Target: a volume per atom of 23.16 Å³ for BeCl2 (Ibam), within 0.05 Å³. To get there, the biaxial strain in the (100) plane is changed and each run is calculated in MACE 0.3.16 with MACE-MPA-0+D3(BJ). We can set up runs at -2, -1, 0, +1 and +2 % and at no other setting.

Beginning with -2 %, the value comes out at 22.07 Å³. Current value too low. As stretching a crystal usually gives it more volume, -1 % is the setting to try now. It gives 22.33 Å³. Straight-line estimate: +2.2 %. The run at +2 %, nearest to it, yields 23.15 Å³. Close enough to 23.16 Å³. Stopped after three runs.